Finding the share of Sc replaced by Zr that gives ScRuP (P-62m) a chosen density

Which share of Sc replaced by Zr gives ScRuP (P-62m) a density of 7.559 g/cm³, within 0.080 g/cm³? This is found by calculation, with PBE in VASP 6.6.1. The choice is restricted to 0, 33.3, 66.7 and 100 %.

The search begins at 33.3 %, which gives 7.026 g/cm³. That is too low, and one run does not show which way to go. A second run at 0 % gives 6.511 g/cm³. A straight line through the last two runs reaches the target at about 68 %. The nearest available setting, 66.7 %, gives 7.535 g/cm³. The result is within the tolerance. The search is complete after three runs.